# Searching among crystals of three elements for a crystal with a chosen minimum optical phonon frequency

Calculations at the PET-OMAD-S level in UPET are used here to find, one by one, which of 16 crystals of three elements has a minimum optical phonon frequency of 22 cm⁻¹, within 5 cm⁻¹.

Listed here is bulk modulus for the candidates, as found in earlier calculations.

```json
[
  {"candidate": "K6BrCl5 (Cmmm)", "bulk modulus (GPa)": 20.6},
  {"candidate": "In2BP3 (P3m1)", "bulk modulus (GPa)": 75.5},
  {"candidate": "LiCu2Si (Heusler)", "bulk modulus (GPa)": 108.3},
  {"candidate": "Al2GaAs3 (P3m1)", "bulk modulus (GPa)": 66.0},
  {"candidate": "CsYS2 (R-3m)", "bulk modulus (GPa)": 44.4},
  {"candidate": "MgSn2Br6 (P-31m)", "bulk modulus (GPa)": 32.2},
  {"candidate": "ZnSiSb2 (P3m1)", "bulk modulus (GPa)": 52.2},
  {"candidate": "GaHO2 (Pmn2_1)", "bulk modulus (GPa)": 154.4},
  {"candidate": "LuNbSi2 (Pmc2_1)", "bulk modulus (GPa)": 137.5},
  {"candidate": "LiGaSe2 (I-42d)", "bulk modulus (GPa)": 37.4},
  {"candidate": "MgCd2S3 (Imm2)", "bulk modulus (GPa)": 58.1},
  {"candidate": "GaCd3N (Pm-3m)", "bulk modulus (GPa)": 73.5},
  {"candidate": "Ga3InSb4 (R3m)", "bulk modulus (GPa)": 45.7},
  {"candidate": "NaGaSi (P4/nmm)", "bulk modulus (GPa)": 36.2},
  {"candidate": "AlCN2 (P6_3/mmc)", "bulk modulus (GPa)": 192.5},
  {"candidate": "Ag2HgI4 (P-42m)", "bulk modulus (GPa)": 12.9}
]
```

Guiding the choice is a rule from earlier results for crystals of three elements: a higher bulk modulus mostly comes with a higher minimum optical phonon frequency. The search begins with GaHO2, which gives 148 cm⁻¹. Too high. Next is MgSn2Br6, whose bulk modulus of 32.2 GPa is lower, with a result of 23 cm⁻¹. The search is complete after two runs, since this crystal meets the target.